Out of 11 crystals that contain germanium, we wanted the one whose volume per atom is 17.49 Å³, give or take 0.60 Å³. Each candidate was calculated in turn with PBE, using GPAW.

The table below gives the mean atomic mass of each candidate, which was known in advance.

| candidate | structure | mean atomic mass (u) |
|---|---|---|
| BaMoGeO6 | P312 | 44.66 |
| Ge7Sn | R3 | 78.39 |
| Hf3GeO8 | C2/m | 61.34 |
| Ni3Ge | Cu3Au type | 62.18 |
| BaLaAl2Ge2 | Pmm2 | 79.24 |
| LiCd2Ge | F-43m | 76.10 |
| TaSi3Ge4 | Amm2 | 69.47 |
| Ge2SnPb3 | P3m1 | 147.59 |
| MnNiRhGe | F-43m | 72.29 |
| TaSi3Ge2C2 | Cm | 54.31 |
| NiPdGe2 | P2_1/m | 77.59 |

Among crystals that contain germanium, a higher mean atomic mass has mostly gone with a larger volume per atom in earlier results. I used that to guide the choice.

1. Starting with MnNiRhGe, the calculated volume per atom is 13.29 Å³.
2. The result is below the target. I therefore moved to a crystal with a higher mean atomic mass, namely BaLaAl2Ge2 (79.24 u), which gives 26.06 Å³.
3. A linear estimate from the last two runs gives a mean atomic mass of roughly 74.58 u. The nearest crystal still available is LiCd2Ge (76.10 u), with a result of 20.02 Å³.

So the search ends here with no hit. It is worth seeing how that conclusion is reached. The results and the guiding rule together say the wanted crystal should have a mean atomic mass between 72.29 u and 76.10 u, and when I checked the candidates we had not run yet, none of them fell between those values. The closest result was LiCd2Ge's, at 20.02 Å³.